Let's find a crystal among 11 films with (11-20) faces whose ionisation energy is 5.177 eV, within 0.050 eV. We run SIESTA with PBE+D3 on one candidate at a time.

We start from what earlier calculations tell us about the mean nearest-neighbour distance of each candidate:

```
candidate,crystal structure,film,mean nearest-neighbour distance (Å)
MgZnSe2(11-20),R3m,4.1 Å,2.457
Cd2PI(11-20),R3m,6.5 Å,2.584
MgZn3CdSe5(11-20),R3m,8.2 Å,2.479
ZnTe(11-20),wurtzite,8.7 Å,2.634
CdHgTeS(11-20),R3m,4.4 Å,2.593
NaBiS2(11-20),R-3m,8.0 Å,2.674
MgZnTe2(11-20),P3m1,4.4 Å,2.665
BaAg2S2(11-20),P-3m1,8.8 Å,2.664
GaAgBrN(11-20),R3m,6.7 Å,2.147
ZnCdTeSe(11-20),R3m,8.6 Å,2.560
CdHgSeS(11-20),R3m,4.2 Å,2.543
```

To choose the next candidate, we lean on earlier results for films with (11-20) faces, which show that those with a larger mean nearest-neighbour distance mostly have a lower ionisation energy.

We begin with GaAgBrN(11-20). The calculation gives 5.691 eV. The result exceeds the target, so a larger mean nearest-neighbour distance is needed. MgZnSe2(11-20) has 2.457 Å and gives 6.044 eV. That went the wrong way: MgZnSe2(11-20) took us away from the target. The mean nearest-neighbour distance is only a rough guide. Since the result is too high, NaBiS2(11-20) is chosen next for its larger mean nearest-neighbour distance of 2.674 Å, and it gives 4.605 eV. From the last two results, a straight line says we need a mean nearest-neighbour distance of roughly 2.588 Å. Among the remaining crystals, Cd2PI(11-20) is nearest with 2.584 Å. Its result is 5.175 eV. So this crystal is the one we wanted, and we are done.